Goal: the biaxial strain in the (010) plane at which the in-plane stress of CoNiSiGe (P2_1) reaches −4.838 GPa, within 0.800 GPa. Calculations with PBEsol in GPAW answer this. Only the settings -3, -1.5, +1.5 and +3 % are available for runs.

The first result, at +3 %, is 7.670 GPa.

The value so far is too high. Since more stretching needs more tensile stress, the next run used −1.5 %, which gave −4.604 GPa. The result meets the target of −4.838 GPa within tolerance, and the search is complete.